Selecting crystals of space group P-3m1 that contain nickel by volume per atom

Among 12 crystals of space group P-3m1 that contain nickel, the target is a volume per atom of 17.1 Å³ to within 0.4 Å³. Calculations use PBEsol in Quantum ESPRESSO 7.5 and treat one candidate at a time.

Already available is the mean atomic mass of every candidate, as shown below.

```json
[
  {"candidate": "CoNiSe2", "mean atomic mass (u)": 68.9},
  {"candidate": "CdNiSn2", "mean atomic mass (u)": 102.1},
  {"candidate": "Fe3Co2Ni", "mean atomic mass (u)": 57.3},
  {"candidate": "NiAu3Sn4", "mean atomic mass (u)": 140.6},
  {"candidate": "Ga3NiRu2", "mean atomic mass (u)": 78.3},
  {"candidate": "FeNiSe2", "mean atomic mass (u)": 68.1},
  {"candidate": "CoNi2", "mean atomic mass (u)": 58.8},
  {"candidate": "Sc2AlNi3", "mean atomic mass (u)": 48.8},
  {"candidate": "Ni2Pt", "mean atomic mass (u)": 104.2},
  {"candidate": "Sc5NiN6", "mean atomic mass (u)": 30.6},
  {"candidate": "Al6Co2NiRu3", "mean atomic mass (u)": 53.5},
  {"candidate": "Ni3Au5Sn8", "mean atomic mass (u)": 131.9}
]
```

Earlier results for crystals of space group P-3m1 that contain nickel show that those with a higher mean atomic mass mostly have a larger volume per atom. This guides the choice of candidates.

We start with Fe3Co2Ni: 11.0 Å³. To bring the value up, Ni2Pt is chosen for its higher mean atomic mass of 104.2 u. It yields 12.3 Å³. Too low. Next is NiAu3Sn4, whose mean atomic mass is higher at 140.6 u. Result: 20.8 Å³. Linear estimate from the last two results: a mean atomic mass of about 124.8 u. Nearest remaining candidate: Ni3Au5Sn8 (131.9 u). Result: 19.9 Å³. After four runs, the search ends without a match. The results and the guiding rule place the required mean atomic mass between 104.2 u and 131.9 u, but no untried candidate falls in that interval. The nearest value came from Ni3Au5Sn8, with 19.9 Å³.